We look for a crystal among 12 crystals that contain oxygen with a mean nearest-neighbour distance of 2.03 Å, to within 0.02 Å. Each run covers one candidate, with SevenNet-0 in SevenNet.

Known mean atomic masses of the candidates:

```json
[
  {"candidate": "Ca3SeO2", "structure": "P-3m1", "mean atomic mass (u)": 38.53},
  {"candidate": "La2Cu2PbO6", "structure": "I4/mmm", "mean atomic mass (u)": 64.37},
  {"candidate": "In6IrSn2O8", "structure": "Fm-3m", "mean atomic mass (u)": 73.33},
  {"candidate": "Sr2TiTaO6", "structure": "Fm-3m", "mean atomic mass (u)": 50.01},
  {"candidate": "ScTaO4", "structure": "P2_1/c", "mean atomic mass (u)": 48.32},
  {"candidate": "Y2Ti2O7", "structure": "C2/m", "mean atomic mass (u)": 35.05},
  {"candidate": "ZrHf3Pb4O12", "structure": "I4mm", "mean atomic mass (u)": 82.37},
  {"candidate": "LiPd2AsO4", "structure": "P4/nmm", "mean atomic mass (u)": 44.84},
  {"candidate": "La2TeSO", "structure": "I-4m2", "mean atomic mass (u)": 90.70},
  {"candidate": "Zn2AlGa3O8", "structure": "R-3m", "mean atomic mass (u)": 35.35},
  {"candidate": "MgHfO3", "structure": "P4mm", "mean atomic mass (u)": 50.16},
  {"candidate": "ZrHfPb2O6", "structure": "Pmm2", "mean atomic mass (u)": 78.01}
]
```

The choice is guided by earlier results for crystals that contain oxygen: there, a higher mean atomic mass mostly means a larger mean nearest-neighbour distance. Starting with La2Cu2PbO6, we obtain a mean nearest-neighbour distance of 2.14 Å. Since the value is too high, we pick MgHfO3, whose mean atomic mass is lower at 50.16 u. The result is 2.02 Å. This crystal fits the target within tolerance, so the search stops here.